**Matching a chosen band gap within crystals that contain selenium**

Of 13 crystals that contain selenium, one is sought whose band gap is 0.88 eV, within 0.10 eV. Runs use PBE+D3(BJ) in PySCF 2.15.1, one candidate after another. The structures had been relaxed beforehand with PBEsol. The candidates, with their known mean atomic mass:

```json
[
  {"candidate": "BaSeS", "structure": "Cc", "mean atomic mass (u)": 82.79},
  {"candidate": "Zn2SeS", "structure": "R3m", "mean atomic mass (u)": 60.45},
  {"candidate": "Ba4Se3S", "structure": "Pm-3m", "mean atomic mass (u)": 102.29},
  {"candidate": "Li4SeS", "structure": "R-3m", "mean atomic mass (u)": 23.13},
  {"candidate": "Li8Se3O", "structure": "Pm-3m", "mean atomic mass (u)": 25.70},
  {"candidate": "Hg3PbTe2Se2", "structure": "Cm", "mean atomic mass (u)": 152.76},
  {"candidate": "Cd3PbTe2Se2", "structure": "Cm", "mean atomic mass (u)": 119.70},
  {"candidate": "Ba4SeS3", "structure": "Pm-3m", "mean atomic mass (u)": 90.56},
  {"candidate": "Li8SeO3", "structure": "Pm-3m", "mean atomic mass (u)": 15.21},
  {"candidate": "Ag4Sb4Se7S", "structure": "R3m", "mean atomic mass (u)": 93.96},
  {"candidate": "In4Ag4Se7S", "structure": "R3m", "mean atomic mass (u)": 92.23},
  {"candidate": "ZnHgSeS", "structure": "P3m1", "mean atomic mass (u)": 94.25},
  {"candidate": "Li2Se", "structure": "antifluorite", "mean atomic mass (u)": 30.95}
]
```

For crystals that contain selenium, earlier results link a higher mean atomic mass with a smaller band gap in most cases. That trend steers the choice of candidate. Li8SeO3 is calculated first and gives 2.78 eV. Since the value is too high, BaSeS is chosen for its higher mean atomic mass of 82.79 u. Its result is 0.89 eV. This crystal is the one sought. The search is complete after two runs.